A target formation energy among crystals that contain lithium

There are 10 crystals that contain lithium to choose from, and the target is a formation energy of -2.60 eV/atom, within 0.07 eV/atom. Each candidate gets its own PBEsol calculation in ABINIT. Each candidate's volume per atom has been calculated before, and the values are listed below.

```
candidate   structure  volume per atom (Å³)
LiF         rock salt                 8.084
LiHfTiBiO6         R3                12.078
Li4PH          I4_1/a                13.988
LiV2BiO7           C2                13.754
NaLi3Al4O8         C2                11.030
Li2HgI4           I-4                35.253
KLiTaNbO6          C2                13.695
Ca2LiReO6       Fm-3m                11.097
RbLiBrF           R3m                22.001
K2LiBiI6        Fm-3m                41.289
```

Guided by earlier results for crystals that contain lithium, the search relies on the finding that those with a larger volume per atom mostly show a higher formation energy.

The first candidate is Li2HgI4, and its formation energy comes out as -1.00 eV/atom. Too high, then. Next is KLiTaNbO6, whose volume per atom of 13.695 Å³ is smaller, and it yields -2.63 eV/atom. This is the crystal the search was looking for, found after two runs.